### Selecting a crystal by its density from among crystals that contain tellurium

Among 12 crystals that contain tellurium, one is sought with a density of 5.57 g/cm³, within 0.10 g/cm³. Since each density must be calculated with r2SCAN in VASP, the candidates are taken one by one.

The candidates and their known mean atomic mass are as follows.

<table>
<tr><th>candidate</th><th>structure</th><th>mean atomic mass (u)</th></tr>
<tr><td>Cd4TeSeS2</td><td>Pm</td><td>90</td></tr>
<tr><td>Bi3SbTe5Se</td><td>Cm</td><td>147</td></tr>
<tr><td>Sn3Pb3Te5S</td><td>Pmmm</td><td>137</td></tr>
<tr><td>MgCd2Te3</td><td>Cmc2_1</td><td>105</td></tr>
<tr><td>Na4Ag4Te2SeS</td><td>I4mm</td><td>74</td></tr>
<tr><td>Mg2AlCuTe4</td><td>I-42m</td><td>81</td></tr>
<tr><td>Cd5TeSe3S</td><td>Imm2</td><td>96</td></tr>
<tr><td>Cd4Te3Se</td><td>Amm2</td><td>114</td></tr>
<tr><td>Zn8Te7Se</td><td>Pmm2</td><td>93</td></tr>
<tr><td>BiSbTe2Se</td><td>Imm2</td><td>133</td></tr>
<tr><td>Ti3CuAgP6TeO24</td><td>R3</td><td>28</td></tr>
<tr><td>Y2Te2O</td><td>P-6m2</td><td>90</td></tr>
</table>

The choice is guided by earlier results for crystals that contain tellurium, which show that those with a higher mean atomic mass mostly have a higher density.

For Cd5TeSe3S, taken first, the result is 5.42 g/cm³.

Since the value lies below the target, MgCd2Te3 follows, with its higher mean atomic mass of 105 u. It yields 5.03 g/cm³.

The calculation for MgCd2Te3 does not follow the rule of thumb, since it moved away from the target. The mean atomic mass alone is therefore not decisive, and the search continues. Since the value lies below the target, Cd4Te3Se follows, with its higher mean atomic mass of 114 u. It yields 5.63 g/cm³.

This crystal is therefore the one that was sought, and the search ends here.